For Y2MnFeO6 (P-6m2), which pressure brings the net spin moment per atom to 0.814 μB, give or take 0.005 μB? We find out by running PBEsol in VASP. In this set of calculations, runs are possible at 0, 4, 8 and 16 GPa and nowhere in between.

Starting at 16 GPa, we obtain 0.720 μB. We started at the edge of the range and landed too low. From here the search can only go one way, so we try 4 GPa. This gives 0.802 μB. Right direction, too small a step. Going on to 0 GPa gives 0.814 μB. That meets the target, so we stop after three runs.